Using r2SCAN in Quantum ESPRESSO, I searched for the biaxial strain in the (111) plane at which CdF2 (fluorite) has a minimum direct gap of 3.87 eV, within 0.01 eV. All calculations start from structures already relaxed with PBE. Runs were only possible at 0, +0.8, +1.6 and +2.4 %, so the answer is limited to those points.

A first run at 0 % yields 4.02 eV. With the first run at the end of the range already too high, the search could only move one way. Running +0.8 % gave 3.96 eV.

Still short of the target after a step the right way, so the run goes on to +2.4 %. It gives 3.87 eV. With that, the target is met within tolerance and no further runs are needed.